# Which of the crystals with the Heusler structure has the wanted maximum zone-centre phonon frequency without LO shift

Target: a maximum zone-centre phonon frequency without LO shift of 388.40 cm⁻¹, within 9.00 cm⁻¹. The candidates are 11 crystals with the Heusler structure. We run vdW-DF-cx calculations in SIESTA 5.4.2, one crystal after another. The volume per atom of every candidate is already known from earlier calculations. Here they are.

| candidate | volume per atom (Å³) |
|---|---|
| LuInCu2 | 16.9 |
| Ni2AgSn | 14.5 |
| Li2CuSb | 15.6 |
| NaLi2P | 15.7 |
| Li2CuP | 12.5 |
| LuTlCu2 | 17.3 |
| MgIr2Si | 13.5 |
| MgIr2Ge | 14.4 |
| Li2CuAs | 13.5 |
| LiLuCu2 | 16.2 |
| NaLi2As | 17.0 |

For crystals with the Heusler structure, earlier results link volume per atom and maximum zone-centre phonon frequency without LO shift. As the volume per atom rises, the maximum zone-centre phonon frequency without LO shift usually falls. The choice follows that link. For Ni2AgSn, the first candidate, we get 207.45 cm⁻¹. The result is below the target. The next candidate should have a smaller volume per atom. We take Li2CuP, whose volume per atom is 12.5 Å³, and get 445.03 cm⁻¹. Since the value is too high, we look for a larger volume per atom. MgIr2Si has 13.5 Å³. It gives 385.03 cm⁻¹. The result is close enough to the target. So this crystal is the one we wanted.